### Tuning the transverse strain of Cr3Mo3Si2 (R32) by strain along [0001] under uniaxial stress

For Cr3Mo3Si2 (R32), the strain along [0001] under uniaxial stress that gives a transverse strain of 0.4 %, within 0.1 %, is sought with PBEsol calculations in GPAW 26.7.0. The search is limited to runs at -3, -1.5, +1.5 and +3 %.

The first run, at +3 %, gives -0.8 %. The value so far is too low. Since a crystal that is stretched in one direction usually shrinks across it, the next run uses -1.5 %, which gives 0.4 %. This is within tolerance of the target, 0.4 %, and the search ends after two runs.